The mean nearest-neighbour distance of V2CdO6 (Fm-3m) is to be brought to 1.9020 Å, within 0.0030 Å, by varying the pressure. Each run is a PBE calculation in GPAW. Only the settings 0, 5, 10, 15 and 20 GPa are available for runs.

The search starts at 15 GPa, which gives 1.9149 Å. The result so far is too high. As pressure usually brings the atoms closer together, the search moves to 20 GPa, which yields 1.9029 Å. This matches the target of 1.9020 Å within the tolerance, so the search ends after two runs.